The aim is a volume per atom of 19.418 Å³ (tolerance 0.004 Å³) for ScAg (CsCl type), to be reached by varying the strain along [001] under uniaxial stress. Calculations use PBEsol in the unnamed code. The accessible settings are restricted to 0, +1, +2 and +3 %.

The first run, at 0 %, gives 19.337 Å³. The value obtained so far is too low. It is known that stretching a crystal usually gives it more volume, so the search moves to +2 % and obtains 19.386 Å³. A linear estimate from the last two points places the target near +3.3 %. We run the closest setting, +3 %, and obtain 19.420 Å³. This value falls inside the tolerance, which concludes the search.